The biaxial strain in the (001) plane is varied until the strain normal to the plane of Zr3TiO8 (I-42m) equals −0.45 % to within 0.10 %. Each run is a calculation with PBE in the unnamed plane-wave code. The set of admissible settings is restricted to -1.5, -0.75, +0.75 and +1.5 %.

Starting at −0.75 %, the value obtained is 0.50 %.

At this stage the result is too high. It is known that a crystal that is stretched in a plane usually gets thinner across it. The search therefore moves to +1.5 %, where the calculated value is −0.92 %.

The straight line through the two latest results crosses the target at about +0.76 %. Accordingly, the next run is made at +0.75 %, the closest available setting. It gives −0.47 %.

This value agrees with the target of −0.45 % within the tolerance, so no further run is required.

All runs discussed in this section are collected in the following table, ordered as they were made.

| strain (%) | normal strain (%) |
|---|---|
| −0.75 | 0.50 |
| 1.5 | −0.92 |
| 0.75 | −0.47 |